I look among 8 crystals that contain carbon for one with a minimum direct gap of 5.983 eV, within 0.200 eV. Each candidate is calculated separately with B3LYP in VASP. Before these calculations, I relaxed the crystal structures with a different method, PBE. The following table gives the known mean atomic mass of every candidate.

```
candidate    structure  mean atomic mass (u)
NaLiC2            Imm2                  13.5
SiC        zinc blende                  20.0
Si4SnC5           P3m1                  29.1
HfTiSi2C4         P3m1                  41.3
Ti2CO2           I-4m2                  27.9
KCaCO3F          P-6m2                  22.6
SiSnC2          P6_3mc                  42.7
SnC        zinc blende                  65.4
```

For crystals that contain carbon, a higher mean atomic mass has mostly gone with a smaller minimum direct gap in earlier results, and this guides my choice.

I begin the search with SiC and obtain 6.373 eV.

The result is above the target. I therefore choose KCaCO3F, with a higher mean atomic mass of 22.6 u, and get 6.331 eV.

I need a lower value, so I go to a crystal with a higher mean atomic mass. For Ti2CO2, with 27.9 u, I get 2.465 eV.

After three runs, I have not found the crystal I am looking for. The results so far and the rule that guided the search put its mean atomic mass between 22.6 u and 27.9 u, but none of the candidates I have not yet tried falls in that range. The closest result was for KCaCO3F, at 6.331 eV.